Effect of share of N replaced by B on the distance to the site's neighbours of Ti5C2N3 (C2/m)

Target: a distance to the site's neighbours of 2.1264 Å for Ti5C2N3 (C2/m), within 0.0020 Å. Setting varied: share of N replaced by B. Method: PET-OMAD-S in UPET 0.3.1. Values are available at 0, 4.76, 11.11 and 16.67 %. Other settings have no entries.

We start at 11.11 %. This gives 2.1553 Å. This is above the target, and the direction is not yet known. The next run is at 16.67 % and gives 2.1592 Å. This moved away from the target. So we go the other way, to 4.76 %. The result is 2.1512 Å.

The last step helped, but not enough. Next is 0 %. It gives 2.1258 Å. This is close enough to 2.1264 Å. The search is complete. Interpolating between the runs gives about 0.11 % for exactly 2.1264 Å.